Target: band gap = 4.017 eV ± 0.200 eV. Candidates: 12 crystals that contain gallium. Method: PBE in CP2K 2026.2, one candidate per run. All calculations use structures previously relaxed with PBEsol.

For every candidate the mean atomic mass is available in advance:

```
candidate,mean atomic mass (u)
Y2Al3GaIn2O12 (R3),38
GaIn3SbP3 (Pmm2),79
GaFeO3 (R3c),35
AlGaO3 (R3),29
Rb2GaAuCl6 (Fm-3m),65
GaCu2Ir (Heusler),97
AlGa7N8 (P3m1),39
Sc3GaO6 (R3),30
Al3Ga2As3P2 (R3m),51
AlGaCu (Fmmm),53
Ga2Sb2As3P (Cm),80
AlGaO3 (R-3),29
```

Rule from earlier results, limited to crystals that contain gallium: a higher mean atomic mass mostly goes with a smaller band gap. This rule guides the choice.

1. Run 1: Ga2Sb2As3P, 0.000 eV.
2. Since the value lies below the target, AlGaO3 (R3) is chosen for its lower mean atomic mass of 29 u. It yields 3.974 eV.

This is the crystal sought. The search is complete after two runs.